The bulk modulus of crystals that contain cadmium and the choice of a candidate

Here the task is to find, among 12 crystals that contain cadmium, a crystal with a bulk modulus of 52 GPa, within 4 GPa. The bulk modulus is calculated in MACE with MACE-MPA-0, candidate by candidate. For each candidate the volume per atom is already known from earlier work of this kind and appears in the table that follows.

| candidate | structure | volume per atom (Å³) |
|---|---|---|
| MgZn3Cd2O6 | P31m | 13.80 |
| MgZn2CdGe2O8 | Imm2 | 11.57 |
| Mg4CdHgAs4 | Pm | 22.42 |
| Mg2ZnCd3O6 | C2/m | 11.67 |
| Cd4SiSnO8 | I-4 | 15.31 |
| MgMnCdO3 | P3m1 | 14.46 |
| MgCdSi2As2P2 | C2 | 22.84 |
| CdCu3O4 | P3m1 | 12.80 |
| CdPdO2 | Pmna | 14.54 |
| Mg6ZnCdS8 | P-1 | 18.05 |
| MgCd3S4 | P3m1 | 25.50 |
| Zn2CdTe2Se | Cm | 29.74 |

Previous results for crystals that contain cadmium show volume per atom and bulk modulus mostly moving in opposite directions, those with a larger volume per atom having a lower bulk modulus. This guides the selection.

First, CdPdO2 is calculated. Its bulk modulus comes out as 122 GPa. To bring the value down, a crystal with a larger volume per atom is needed. Zn2CdTe2Se, with 29.74 Å³, gives 44 GPa. The result is too low. The next candidate therefore has a smaller volume per atom: MgCd3S4, at 25.50 Å³, which gives 51 GPa. It is thus the crystal that was looked for.